Using VASP with r2SCAN+D4, we calculate the ionisation energy of 8 sheets that contain selenium one at a time, until one reaches 5.21 eV within 0.04 eV.

The table below lists the mean nearest-neighbour distance for each candidate, as known from earlier calculations.

```
candidate             form  mean nearest-neighbour distance (Å)
Sb2Te2Se          2 layers                               2.9839
Sb2Se3            3 layers                               2.8292
GaSe              2 layers                               2.4437
Sb2AsPSe8     single layer                               2.3161
AlSe              2 layers                               2.4487
GaInSeS       single layer                               2.4958
InSe          single layer                               2.6457
Bi2Sb2Te3Se3      2 layers                               2.8964
```

Guiding the search is a trend seen earlier in sheets that contain selenium, whose members with a larger mean nearest-neighbour distance mostly show a lower ionisation energy. We start with Sb2AsPSe8, which gives 5.44 eV. With the result too high, we turn to AlSe, which has a larger mean nearest-neighbour distance (2.4487 Å). Result: 5.21 eV. Here the search ends, since this is the crystal that was looked for.